**Which of the crystals that contain lead meets a target mean nearest-neighbour distance**

Which of 11 crystals that contain lead has a mean nearest-neighbour distance of 2.79 Å, within 0.03 Å? The mean nearest-neighbour distance is calculated with PBEsol in VASP 6.6.1, one candidate at a time.

For every candidate, the mean atomic mass is known in advance, as the table shows.

| candidate | structure | mean atomic mass (u) |
|---|---|---|
| HfSi2GePb2N8 | Cm | 59.55 |
| CdSiPbTe4 | R3m | 122.58 |
| MoPb2 | P6_422 | 170.12 |
| GePb2Te3 | P3m1 | 144.97 |
| Ru4Si3Pb | R3 | 86.97 |
| CdPb3Te3Se | Amm2 | 149.47 |
| Ni3PtSiPb | P3m1 | 101.07 |
| La2CdPd4Pb | P-3m1 | 127.89 |
| Mg3PbB | Pm-3m | 58.18 |
| ZrSnPb2S6 | Cm | 81.67 |
| SrZrHfPbO6 | I-4 | 66.05 |

In earlier results for crystals that contain lead, a larger mean nearest-neighbour distance mostly came with a higher mean atomic mass, so the mean atomic mass serves as a guide.

First up is GePb2Te3, which gives 3.07 Å. Above target. Next is CdSiPbTe4, chosen for its lower mean atomic mass (122.58 u), and it gives 2.93 Å. By a straight line through the two latest points, the target corresponds to a mean atomic mass of about 100.19 u. We pick Ni3PtSiPb, at 101.07 u, and get 2.42 Å. The search ends without a match. Based on the results so far and the rule guiding the search, the wanted crystal should have a mean atomic mass between 101.07 u and 122.58 u, but none of the untried candidates falls in that range. The closest result was CdSiPbTe4's, at 2.93 Å. This took three runs in total.